The aim is to find the pressure at which the volume per atom of C (diamond) reaches 5.548 Å³ within 0.010 Å³. Each run uses PBEsol in Quantum ESPRESSO. Only the settings 0, 5, 10, 15 and 20 GPa are available for calculation.

Run 1 is at 15 GPa and gives 5.436 Å³. The last result was too low. The relevant physical fact is that pressure lowers the volume per atom. Accordingly, 5 GPa was chosen next. This run gave 5.549 Å³.

The target is met within the tolerance. The search ends with this run. An interpolation between the runs gives about 5.09 GPa for exactly 5.548 Å³.